Among 10 crystals of space group Pmc2_1, we look for one whose volume per atom lies within 0.4 Å³ of 22.0 Å³. The calculations use SevenNet 0.13.0 at the SevenNet-l3i5 level, one candidate at a time.

The table below gives the known mean atomic mass of every candidate.

| candidate | mean atomic mass (u) |
|---|---|
| AlGaPN | 35.4 |
| ZrHfSi2 | 81.5 |
| Zr2S3O | 49.1 |
| SrCaC2O6 | 24.8 |
| ZnCuSe2 | 71.7 |
| Al2AsP | 40.0 |
| ZnCuO2 | 40.2 |
| ZnCuTe2 | 96.0 |
| ZnCuS2 | 48.3 |
| ScTaSiGe | 81.7 |

The choice of candidate is guided by earlier results for crystals of space group Pmc2_1: in these, the mean atomic mass and volume per atom mostly rise together, so a higher mean atomic mass points to a larger volume per atom.

The calculation for AlGaPN, the first candidate, yields a volume per atom of 15.2 Å³. Too low. The next choice is ZnCuSe2, whose mean atomic mass of 71.7 u is higher, and it yields 22.1 Å³. That matches the target within the tolerance, and the search stops.